## Setting the in-plane stress of CoNiPt2 (Cmmm) by biaxial strain in the (010) plane

At what biaxial strain in the (010) plane does the in-plane stress of CoNiPt2 (Cmmm) reach −3.878 GPa, within 0.700 GPa? Calculations with PBEsol in VASP 6.6.1 answer this. Runs are possible only at -2, -1, +1 and +2 %.

The first setting tried is −2 %. It yields −7.901 GPa. The value so far is too low. Since more stretching needs more tensile stress, the next setting is +1 %. It gives 3.242 GPa. A straight line through the last two results points to −0.9 %. The nearest setting we can use is −1 %. It gives −3.659 GPa. This meets the target, −3.878 GPa, within the tolerance. The search took three runs.